One candidate at a time, PBE+D3 runs in SIESTA look for a crystal among 9 crystals of space group P4mm with a formation energy of -1.125 eV/atom, within 0.030 eV/atom.

The mean nearest-neighbour distance of every candidate is known from earlier calculations and listed below.

```
candidate,mean nearest-neighbour distance (Å)
K2Ag2TeSe,3.05
As2IBrO2,2.48
Sb2IBrO2,2.62
Bi2IBrO2,2.69
CdSnO2,2.24
Na2Ag2TeSe,2.91
Li2Ag2TeSe,2.74
In2IBrO2,2.56
MgSnO2,2.09
```

Among crystals of space group P4mm, those whose mean nearest-neighbour distance is larger have mostly shown a higher formation energy in earlier results. The search uses this as a guide.

First candidate: As2IBrO2, with a formation energy of -0.743 eV/atom.

This is too high. The next candidate should have a smaller mean nearest-neighbour distance. CdSnO2, at 2.24 Å, gives -1.116 eV/atom.

With this result the search has found its crystal, after two runs.